### Finding the strain along [010] under uniaxial stress that gives Nb12Al3In (Pmmm) a target mean nearest-neighbour distance

Using PBEsol as run in VASP, calculations are performed for Nb12Al3In (Pmmm) at several values of the strain along [010] under uniaxial stress until its mean nearest-neighbour distance lies within 0.0003 Å of 2.6007 Å. Runs can be carried out only at -1.5, -0.75, 0, +0.75 and +1.5 %, so the answer has to be found among these settings.

The first calculation, at 0 %, gives 2.6030 Å. The result so far is too high, but with only one point the direction of change is not yet known. A second run at -1.5 % gives 2.6098 Å. A linear estimate from the last two points puts the target at roughly +0.51 %. The next run is therefore made at +0.75 %, the nearest available setting, and gives 2.6007 Å. This result lies close enough to the target, so no further runs are needed.

All runs described in this section appear in the following table, listed in the sequence in which they were made.

```
strain (%),mean nearest-neighbour distance (Å)
0,2.6030
-1.5,2.6098
0.75,2.6007
```